Our task is to find a crystal. It should have a minimum direct gap of 8.4 eV, within 0.2 eV. The candidates are 8 crystals that contain magnesium, and we calculate them one by one with GLLB-SC in GPAW. All structures had been relaxed in advance. That relaxation used PBEsol, a different method.

Here are the candidates with their mean atomic mass. These values are known in advance.

\begin{tabular}{lr}
\hline
candidate & mean atomic mass (u) \\
\hline
Mg2Cd4Te3Se3 (P3m1) & 93.2 \\
MgZnSeS (Pmm2) & 50.2 \\
MgCdTeSe (P3m1) & 85.8 \\
MgO (rock salt) & 20.2 \\
MgSnO3 (R-3) & 38.2 \\
MgZnO2 (P4/mmm) & 30.4 \\
MgCu2SnS4 (I-4) & 49.8 \\
MgAlGaO4 (Imma) & 26.4 \\
\hline
\end{tabular}

We can use earlier results for crystals that contain magnesium. In these, a higher mean atomic mass usually comes with a smaller minimum direct gap. So the mean atomic mass helps us choose. The first candidate is MgAlGaO4. Its minimum direct gap comes out as 6.9 eV. The result is below what we want. We turn to MgO, which has a lower mean atomic mass of 20.2 u. Its calculation gives 8.3 eV. So this crystal matches the target of 8.4 eV. We can stop the search now.